# Tuning the pressure to reach a chosen elastic constant C11 in TiAl (P4/mmm)

The goal is an elastic constant C11 of 226.6 GPa for TiAl (P4/mmm), within 2.0 GPa. We look for the pressure that gives it. The runs use PBEsol in VASP 6.6.1. There are runs at 0, 2, 4, 6 and 8 GPa. Those are the only settings we can use.

Start with 0 GPa. The value comes out at 204.7 GPa. At the extreme setting used first, the computed value is too low. The remaining settings lie on a single side, and 4 GPa is taken next. It gives 225.2 GPa. That result falls inside the tolerance. The search ends here, with two runs in total.